Which of 11 crystals that contain thallium has an elastic constant C11 of 257 GPa, within 5 GPa? To find out, we run SevenNet-l3i5 calculations in SevenNet 0.13.0, one candidate per run.

We can write down the mean nearest-neighbour distance for each candidate, since earlier calculations already give it:

```
candidate           mean nearest-neighbour distance (Å)
LiTlIr2 (P6_3/mmc)                               2.6167
InTlAs2 (P-4m2)                                  2.7093
Ca6MgTl (R-3m)                                   3.4917
InTlP2 (R3m)                                     2.5887
Al2TlCuO4 (P-6m2)                                1.9722
TlFeCo2 (Heusler)                                2.6188
VTl2CS (P-6m2)                                   2.4112
GaTlCu2S4 (I-4)                                  2.3538
AlTlCdTe4 (I-4)                                  2.7362
Tl2CO (P3m1)                                     2.2584
GaTlSb2 (P-4m2)                                  2.7721
```

Earlier results for crystals that contain thallium show that those with a larger mean nearest-neighbour distance mostly have a lower elastic constant C11, so we use that to choose.

We start with AlTlCdTe4, whose elastic constant C11 comes out as 32 GPa. The result lies below the target. The next candidate therefore has a smaller mean nearest-neighbour distance, namely Al2TlCuO4 at 1.9722 Å, and gives 259 GPa. So the search is over, since this crystal is the one being looked for.